Which of 12 crystals that contain zirconium has a formation energy of −1.93 eV/atom, within 0.10 eV/atom? The formation energy is calculated for one candidate at a time with PBEsol in VASP 6.6.1.

The following values of mean nearest-neighbour distance come from earlier calculations on the candidates.

| candidate | structure | mean nearest-neighbour distance (Å) |
|---|---|---|
| Zr4Ag4Si3Ge5 | I4mm | 2.702 |
| ZrVGe2 | P4/mmm | 2.599 |
| BaZrSi2 | Amm2 | 2.719 |
| Zr2InB | P6_3/mmc | 2.567 |
| ZrZnCu2 | Heusler | 2.654 |
| ZrSiO4 | Pmmm | 1.897 |
| Zr4TiN5 | Immm | 2.223 |
| MgZrTlIr | F-43m | 2.859 |
| Zr4Nb2CN5 | P-3m1 | 2.225 |
| Ca2ZrSnO6 | Fm-3m | 2.191 |
| SrZr2Nb2Pb2O12 | R-3m | 2.123 |
| Zr2CN | P4/nmm | 2.276 |

The choice is guided by a trend seen in earlier results for crystals that contain zirconium: those with a larger mean nearest-neighbour distance mostly show a higher formation energy. The calculation for Zr4Nb2CN5, the first candidate, gives −1.53 eV/atom. That is too high, so a crystal with a smaller mean nearest-neighbour distance comes next: SrZr2Nb2Pb2O12, whose mean nearest-neighbour distance is 2.123 Å. It gives −2.72 eV/atom. On a straight line through the two latest results, the target corresponds to a mean nearest-neighbour distance near 2.191 Å. Next is Ca2ZrSnO6, the closest of those left at 2.191 Å. It gives −2.74 eV/atom. This step, to Ca2ZrSnO6, went against the rule of thumb and away from the target. The mean nearest-neighbour distance is therefore not everything, and the search continues. To bring the value up, a crystal with a larger mean nearest-neighbour distance is chosen: Zr4TiN5, at 2.223 Å. It gives −1.93 eV/atom. Since the value is within the tolerance, this crystal is the answer, and no further crystals need to be checked.